Tuning the volume per atom of Ge2TeSe (Cm) by biaxial strain in the (010) plane

Using VASP 6.6.1 and r2SCAN, a series of runs was performed on Ge2TeSe (Cm) to locate the biaxial strain in the (010) plane at which its volume per atom equals 25.253 Å³ within 0.080 Å³. Calculations are available only at -2, -1, 0, +1 and +2 %.

Starting at 0 %, the calculation returns 25.814 Å³. The result up to this point is too high. Given that stretching a crystal usually gives it more volume, the setting −1 % is taken next, and it gives 25.432 Å³. Since the last change was in the correct direction but insufficient, −2 % is tried next and yields 25.035 Å³. The results for −2 % and −1 %, which are neighbours among the available settings, lie on opposite sides of 25.253 Å³, and neither is within the tolerance. The closest result is that of −1 %, namely 25.432 Å³. Drawing a straight line between the two results, the target is met at about −1.5 %.